Search over thickness of a film with (11-20) faces for a target mean nearest-neighbour distance in CdNiO2 (P3m1)

To find the thickness of a film with (11-20) faces at which the mean nearest-neighbour distance of CdNiO2 (P3m1) comes to 1.897 Å within 0.002 Å, we ran LDA calculations in the unnamed code. Calculations could be set up at 4.9, 6.5, 8.1 and 9.8 Å and at no other settings.

A first run was made at 8.1 Å and gave 1.912 Å. Because the value was too high and one run gave no direction, we made a second run at 6.5 Å. It came out at 1.897 Å. This was close enough to 1.897 Å, which ended the search after two runs.